The minimum direct gap across crystals of space group Cm: a search for a set value

Which of 13 crystals of space group Cm has a minimum direct gap of 3.0 eV, within 0.2 eV, is determined by calculating the minimum direct gap of one candidate at a time with G0W0@PBE in VASP 6.6.1. Geometries were taken from a prior relaxation with PBEsol. Known values of the mean atomic mass are available for all candidates and are given in the following table.

| candidate | mean atomic mass (u) |
|---|---|
| KNO2 | 21 |
| Ga3InP4 | 56 |
| Al4As3P | 45 |
| Nb2B2SO7 | 29 |
| ScAl3Ga2N6 | 29 |
| CdH2O2 | 29 |
| AlIn3As2P2 | 73 |
| YGaInN3 | 53 |
| AlGaIn2N4 | 48 |
| ZnSiO3 | 28 |
| Al3InAs3P | 56 |
| Al2GaSbP2 | 51 |
| KPH2SO3 | 19 |

Earlier results show that for crystals of space group Cm the minimum direct gap is mostly smaller when the mean atomic mass is higher. The choice of candidates follows this trend.

The first candidate is AlIn3As2P2, with a calculated minimum direct gap of 1.3 eV. The result is too low. The next candidate therefore has a lower mean atomic mass: Ga3InP4, at 56 u, which gives 2.0 eV. As the result lies below the target, AlGaIn2N4 is chosen next for its lower mean atomic mass of 48 u. It yields 1.3 eV. The result for AlGaIn2N4 moved away from the target, contrary to the rule of thumb, so the mean atomic mass alone does not determine the outcome. The search continues. Since the value falls short of the target, the search moves to a lower mean atomic mass and takes Nb2B2SO7 (29 u). Its result is 2.3 eV. With the value too low, the next choice is KNO2, whose mean atomic mass of 21 u is lower. The calculation gives 7.0 eV. A linear estimate from the last two results puts the target near a mean atomic mass of 28 u. The nearest remaining candidate is ZnSiO3 (28 u), which yields 3.1 eV. This lies within the tolerance, which identifies this crystal as the one sought.